## Matching a target minimum direct gap among crystals that contain germanium

To find which of 14 crystals that contain germanium came to a minimum direct gap of 2.78 eV, within 0.20 eV, candidates were calculated singly in GPAW with HSE06@PBE. The crystal structures had been relaxed with PBE before these calculations.

Below, the already known mean atomic mass is listed for every candidate.

```json
[
  {"candidate": "Si4Ge5Sn", "structure": "Cm", "mean atomic mass (u)": 59.4},
  {"candidate": "Lu2SiGeO7", "structure": "Pm", "mean atomic mass (u)": 51.1},
  {"candidate": "GeC7", "structure": "P-43m", "mean atomic mass (u)": 19.6},
  {"candidate": "Si5Ge3", "structure": "Pm", "mean atomic mass (u)": 44.8},
  {"candidate": "Si2GeC3", "structure": "P3m1", "mean atomic mass (u)": 27.5},
  {"candidate": "Ge6Te3Se2S", "structure": "C2", "mean atomic mass (u)": 84.0},
  {"candidate": "SiGe3S8", "structure": "C2", "mean atomic mass (u)": 41.9},
  {"candidate": "GeSiC2", "structure": "P-4m2", "mean atomic mass (u)": 31.2},
  {"candidate": "Y2SiGeO7", "structure": "Cm", "mean atomic mass (u)": 35.5},
  {"candidate": "Ge2TeSe", "structure": "R-3m", "mean atomic mass (u)": 88.0},
  {"candidate": "ZnCdGe2O6", "structure": "R3", "mean atomic mass (u)": 41.9},
  {"candidate": "ZnGeO3", "structure": "R3c", "mean atomic mass (u)": 37.2},
  {"candidate": "Si5Ge2C", "structure": "I-4", "mean atomic mass (u)": 37.2},
  {"candidate": "Si9Ge5", "structure": "C2", "mean atomic mass (u)": 44.0}
]
```

Among crystals that contain germanium, a higher mean atomic mass had mostly gone with a smaller minimum direct gap in earlier results. The choice was guided by this.

1. Si9Ge5 was calculated first. Its minimum direct gap was 1.50 eV.
2. Since the value fell short of the target, the next candidate was GeSiC2, with a lower mean atomic mass of 31.2 u. Its result was 2.66 eV.

This was the crystal sought, and the search ended after two runs.